We calculate the density of GeO2 (P3_121) with PBEsol in GPAW at several values of the share of Ge replaced by Ti, and stop when it reaches 2.955 g/cm³ within 0.100 g/cm³. We restrict the search to 0, 33.3, 66.7 and 100 %, since the setup allows runs at these settings only.

At 100 %, the first calculation yields 2.242 g/cm³. At the outermost setting the first run gives a value that is too low. The remaining candidates all lie on one side, and the next run, with 66.7 %, gives 2.930 g/cm³. The value is close enough to 2.955 g/cm³, so no further runs follow.